Which of the crystals of space group C222 comes closest to the wanted volume per atom

This search runs through 10 crystals of space group C222 to find a volume per atom of 13.914 Å³, allowing 0.100 Å³. Calculations with PBEsol in Quantum ESPRESSO 7.5 are done for one crystal at a time. The candidates and their known mean atomic masses are listed here.

```
candidate	mean atomic mass (u)
Hf2GeO6	58.4
Y2Sc5AlN8	33.9
Ti2CrSi6	35.1
TiTa2WSi4Ge4	83.0
ZrTiV2Si8	38.8
TiNb2Si6	44.7
HfTa2Si6	78.8
Y2Sc5GaN8	36.5
HfTi3O8	37.5
Y2Sc5InN8	39.3
```

Earlier results for crystals of space group C222 show that those with a higher mean atomic mass mostly have a larger volume per atom. This guides the choice.

Starting with Hf2GeO6, the result is 21.904 Å³. The result exceeds the target. The next candidate should have a lower mean atomic mass, and Y2Sc5AlN8, at 33.9 u, is chosen. It yields 11.718 Å³. Joining the last two results by a straight line gives a mean atomic mass of about 39.2 u for the target. Y2Sc5InN8, whose mean atomic mass is 39.3 u, is the nearest remaining choice and gives 12.152 Å³. Since the value is too low, the search moves to a higher mean atomic mass. TiNb2Si6, with 44.7 u, gives 14.195 Å³. The search yields no result. By the rule of the search and the values obtained so far, the required mean atomic mass is between 39.3 u and 44.7 u. The candidates not yet tried all fall outside this range. The closest value, 14.195 Å³, belongs to TiNb2Si6.